The task was to find the share of Sc replaced by Al at which the density of ScN (rock salt) reached 4.184 g/cm³, within 0.010 g/cm³. This was answered with calculations using SevenNet-0 in SevenNet. Runs could be carried out only at 0, 25, 50, 75 and 100 %.

A first run was made at 100 %. It gave 4.057 g/cm³.

The opening run sat at one end of the range of settings, and its result was too low. That left settings on one side only, and the run at 75 % that followed gave 4.063 g/cm³.

Since the last step had not gone far enough, the next run was at 50 %. The result was 4.096 g/cm³.

The result improved but still missed the target, so the search moved further, to 25 %, giving 4.185 g/cm³.

This was close enough to the target, and we stopped the search at that point.

Interpolation between the runs placed the exact value of 4.184 g/cm³ at about 25.3 %.